## Finding a crystal with a given electronic permittivity among crystals that contain gallium

Goal: an electronic permittivity of 10.7, within 0.2. Candidates: 16 crystals that contain gallium. Method: PBEsol in VASP, one candidate per run. Earlier calculations provide the minimum direct gap. The table shows it for each candidate.

```
candidate   structure  minimum direct gap (eV)
AlGaInN3           Cc                     1.68
Ga2O3            R-3c                     2.93
La2AlGaO6         R-3                     4.35
Lu2GaInO6          R3                     2.57
Sc4AlGaN6        C2/m                     1.45
AlGaInN3         P2_1                     1.67
AlGa4AsP4        Imm2                     1.36
Ga3InO6            R3                     2.25
GaInBi2O6       P-6m2                     1.90
AlGaIn2O6       P-6m2                     2.11
Al2Ga3InN6      P-4m2                     1.48
LuGaO3             Cm                     2.69
Y2GaInN4         P2/m                     1.75
AlGa2InO6       P-3m1                     2.21
GaAl3N4         P-4m2                     3.24
AlGaInN3         C2/m                     1.51
```

Among crystals that contain gallium, earlier results link minimum direct gap and electronic permittivity. A larger minimum direct gap mostly means a lower electronic permittivity. We pick candidates on that basis.

We begin with AlGaInN3 (Cc) and get 6.0. That is too low. So a crystal with a smaller minimum direct gap is next: AlGa4AsP4, with 1.36 eV. It gives 10.6. This crystal matches the target. The search ends.